## Finding the biaxial strain in its plane that gives Pb2SeS (single layer) the wanted electron affinity

At what biaxial strain in its plane does Pb2SeS (single layer) reach an electron affinity of 3.305 eV, within 0.008 eV? To find out, I run calculations with LDA in VASP. Runs are possible only at the following settings: 0, +0.5, +1 and +2 %.

I start at +1 %, which gives 3.386 eV. This is above the target. To see how the value responds, I run at +2 % as well and get 3.462 eV.

A straight line through the last two runs reaches the target at about -0.07 %. The nearest available setting is 0 %, which gives 3.303 eV. This meets the target of 3.305 eV within the tolerance, which ends the search.

The table below lists all runs described above, in the order in which they were made.

<table>
<tr><th>strain (%)</th><th>electron affinity (eV)</th></tr>
<tr><td>1</td><td>3.386</td></tr>
<tr><td>2</td><td>3.462</td></tr>
<tr><td>0</td><td>3.303</td></tr>
</table>